This memo reports a search for the strain along [001] under uniaxial stress at which BN (Fmm2) has a minimum direct gap of 5.234 eV, to within 0.005 eV. All runs use r2SCAN in Quantum ESPRESSO. All geometries come from an earlier relaxation with rev-vdW-DF2. Only the following settings can be checked: -3, -2, -1 and 0 %.

The first run, at -2 %, gives 5.274 eV.

Since the value is too high and the direction is not yet known, a second run was made at -1 %. It gives 5.237 eV. That is within tolerance of the target, so the search stops here.